Among 9 crystals that contain magnesium, one with a minimum direct gap of 1.436 eV to within 0.100 eV is sought. Each candidate in turn is calculated with PBEsol in Quantum ESPRESSO. The crystal structures had been relaxed beforehand with PBE.

For all candidates, the mean atomic mass is known beforehand. It is listed below.

| candidate | structure | mean atomic mass (u) |
|---|---|---|
| Mg3ZnO4 | P2_1/m | 25 |
| Mg4SiSnO8 | C2/m | 27 |
| MgO | Pm-3n | 20 |
| Ca2Mg4Bi3As | Cm | 88 |
| MgHfAl2O6 | R32 | 35 |
| Sr2MgNb2PbO9 | P-3m1 | 49 |
| MgO | zinc blende | 20 |
| MgZn2CdO4 | Amm2 | 41 |
| MgCdS2 | R-3m | 50 |

For crystals that contain magnesium, previous results indicate that the minimum direct gap is mostly smaller where the mean atomic mass is higher. The search uses this to select candidates.

The calculation for the first candidate, Ca2Mg4Bi3As, yields 0.392 eV. Since the value is too low, MgCdS2 is chosen next for its lower mean atomic mass of 50 u. It yields 1.438 eV. This crystal meets the target, and the search ends after two runs.